**Screening crystals of four elements for a target minimum optical phonon frequency**

For 9 crystals of four elements, the minimum optical phonon frequency is calculated with PET-OMat-S in UPET, candidate by candidate, until one reaches 84.35 cm⁻¹ within 3.00 cm⁻¹.

The following table lists the bulk modulus for each candidate, taken from earlier calculations.

| candidate | bulk modulus (GPa) |
|---|---|
| Mn2Al2GaPb (P4mm) | 77 |
| Zr2Ti2CN3 (R3m) | 245 |
| Ti3NbSi4Ge4 (C2) | 133 |
| MnFe3Pd2Pt2 (Pmmm) | 120 |
| Li2TaSbO6 (R3) | 141 |
| AlGaBP3 (P3m1) | 95 |
| Ga4InSb3As2 (R3m) | 47 |
| CaAl2SiPb (P3m1) | 46 |
| Al3Ga3Sb5P (P3m1) | 49 |

The choice of candidate follows a trend from earlier results for crystals of four elements: where the bulk modulus is higher, the minimum optical phonon frequency is mostly higher as well.

For Al3Ga3Sb5P, the first candidate, the result is 30.57 cm⁻¹.

To raise the result, the search moves to a higher bulk modulus, choosing Li2TaSbO6 (141 GPa). Its result is 151.38 cm⁻¹.

The last two results define a straight line that meets the target at a bulk modulus of about 90 GPa. The nearest remaining candidate, AlGaBP3 at 95 GPa, yields 82.62 cm⁻¹.

With this value inside the tolerance, the crystal is the one sought, and the workflow finishes after three runs.